At which pressure does the density of NbInS4 (Cmmm) reach 4.223 g/cm³, within 0.030 g/cm³? This is determined by calculations with CHGNet 0.3.0 in the chgnet package. The available settings are limited to 0, 2, 4, 6 and 8 GPa.

Run 1, at 8 GPa: 4.443 g/cm³. The value so far is too high. Since pressure raises the density, the next setting was taken on the side this indicates: 6 GPa, which gave 4.354 g/cm³.

Not far enough yet. The next run is at 2 GPa: 4.127 g/cm³. The last two runs, joined by a straight line, put the target near 3.7 GPa. At 4 GPa, the nearest available setting, 4.237 g/cm³ is obtained. The result lies within the tolerance of the target, so the search was ended after four runs.

A record of all runs, in chronological order, is given below.

\begin{tabular}{lr}
\hline
pressure (GPa) & density (g/cm³) \\
\hline
8 & 4.443 \\
6 & 4.354 \\
2 & 4.127 \\
4 & 4.237 \\
\hline
\end{tabular}